Identifying, among crystals of space group Immm that contain oxygen, a crystal with the required volume per atom

To identify, among 12 crystals of space group Immm that contain oxygen, a crystal with a volume per atom of 10.5 Å³ to within 0.2 Å³, PBEsol calculations in Quantum ESPRESSO are carried out for one candidate after another. Each candidate's mean atomic mass is known from the outset and appears in the table that follows.

| candidate | mean atomic mass (u) |
|---|---|
| Ag2PdO2 | 71 |
| Ca4CdO5 | 35 |
| Sn3PbO8 | 58 |
| Mg3Mn4O7 | 29 |
| Hf2NbWO8 | 63 |
| K2Sr3La2O7 | 52 |
| Ti3SiO8 | 25 |
| Ti2NbVO8 | 31 |
| Li2TiO3 | 18 |
| TiNbV2O8 | 31 |
| Sr2PdO3 | 55 |
| Zr2GeSnO8 | 42 |

In earlier results for crystals of space group Immm that contain oxygen, the mean atomic masses and volumes per atom have mostly risen together, a higher mean atomic mass usually meaning a larger volume per atom. The selection follows this pattern.

First in line is K2Sr3La2O7, with a calculated volume per atom of 18.1 Å³. To lower the result, a candidate with a lower mean atomic mass is needed, and Li2TiO3 (18 u) is calculated next, giving 8.5 Å³. Of the candidates not yet calculated, Ti3SiO8, with a mean atomic mass of 25 u, lies nearest to the linear estimate of 25 u. It gives 9.7 Å³. The next candidate, Ti2NbVO8, has a higher mean atomic mass, namely 31 u, since the last result was too low. Its value is 10.6 Å³. The result agrees with the target of 10.5 Å³ to within the tolerance, so this crystal is the one required.